Target: a band gap of 3.489 eV for LuYAl2O6 (P-3m1), within 0.008 eV. Calculations with PBEsol in GPAW search over biaxial strain in the (10-10) plane. The search is limited to runs at -2, -1, 0, +1 and +2 %.

Run one: −2 %, with 3.557 eV.

The first run used the extreme setting and gave a value that is too high, so only settings on one side remain. The next is 0 %, which gives 3.492 eV.

This is within tolerance of the target, 3.489 eV, and the search ends after two runs.